The search looked for a density of 15.844 g/cm³, within 0.300 g/cm³, among 14 crystals that contain tantalum. Each candidate was calculated in turn in MACE at the MACE-MPA-0 level. For all candidates, the mean atomic mass was known beforehand:

```
candidate           mean atomic mass (u)
TaCo3Ir3Mo (Amm2)                    129
Ta3Nb2N5 (Amm2)                       80
Ta2W3Si8Ge2 (Fmm2)                    86
Ta3C2 (P6_3/mmc)                     113
Ti3TaSi2Ge2 (Pmmm)                    66
ZrHfTa2O8 (Pmmm)                      63
TaBiO4 (I4_1/a)                       76
Ta3Nb3Ga2 (Pmm2)                     120
TaCr2 (P6_3/mmc)                      95
Sr2ScTaO6 (Amm2)                      50
TaMo3 (Pm-3n)                        117
Ba2YTaO6 (Fm-3m)                      64
Ba2LaTaO6 (P4/mmm)                    69
Ta3WSi8 (Immm)                        79
```

The search was guided by a trend seen earlier for crystals that contain tantalum: where the mean atomic mass was higher, the density was mostly higher as well.

First, Ta3Nb3Ga2 was taken, giving a density of 11.638 g/cm³. Too low. The search moved to a higher mean atomic mass and chose TaCo3Ir3Mo, at 129 u, which gave 15.818 g/cm³. With this result the crystal sought was found, and no further candidates were calculated.